On the dependence of the density of GaBSbN (R3m) on pressure

At which pressure does the density of GaBSbN (R3m) reach 6.511 g/cm³, within 0.030 g/cm³? Calculations with PET-MAD-S 1.6 in UPET are used to answer this. Calculations are available at 0, 3, 6, 9 and 12 GPa and at no other settings.

The first run, at 3 GPa, gives 6.087 g/cm³. With the current result too low, the next step follows from the fact that pressure raises the density. That step is 9 GPa, and its value is 6.386 g/cm³. According to a straight line through the two most recent results, the target lies at about 11.5 GPa. Since the nearest setting available is 12 GPa, the next run is made there and gives 6.515 g/cm³. The target of 6.511 g/cm³ is thereby met within the tolerance, after three runs in all.